Matching a wanted maximum atomic spin moment within films that contain cobalt

We search 10 films that contain cobalt for a maximum atomic spin moment of 2.71 μB, within 0.08 μB. Each candidate is calculated in turn with LDA in GPAW. Before these calculations, the structures were relaxed with a different method, PBEsol. The table below gives the density of states near the Fermi level of every candidate. These values come from earlier calculations.

| candidate | crystal structure | film | DOS within 0.2 eV of the Fermi level (states/eV per atom) |
|---|---|---|---|
| TiCoCu(001) | – | 9 Å, Co at the surface | 1.019 |
| FeCo2(11-20) | P-6m2 | 4.9 Å | 1.168 |
| CoCu(100) | C2/m | 16.2 Å | 0.943 |
| FeCo2Pt(110) | – | 8 Å, Pt at the surface | 1.226 |
| FeCoPt(0001) | – | 12 Å, Pt at the surface | 1.037 |
| Co2PBr(11-20) | P-6m2 | 4.8 Å | 0.802 |
| Co2Cu3(001) | Immm | 18.9 Å | 0.930 |
| AlCoCuW(110) | P4mm | 3.9 Å | 0.933 |
| FeCo3(111) | Cu3Au type | 4.0 Å | 1.028 |
| FeCo(001) | – | 8 Å, Fe at the surface | 1.516 |

Earlier work on films that contain cobalt shows a trend. A higher density of states near the Fermi level mostly comes with a larger maximum atomic spin moment. The next candidate is chosen with this in mind.

1. The first candidate is Co2PBr(11-20). Its maximum atomic spin moment comes out at 1.00 μB.
2. This lies below the target. We therefore try FeCo2(11-20), whose density of states near the Fermi level is higher, at 1.168 states/eV per atom. Its result is 2.75 μB.

This is the crystal that was sought.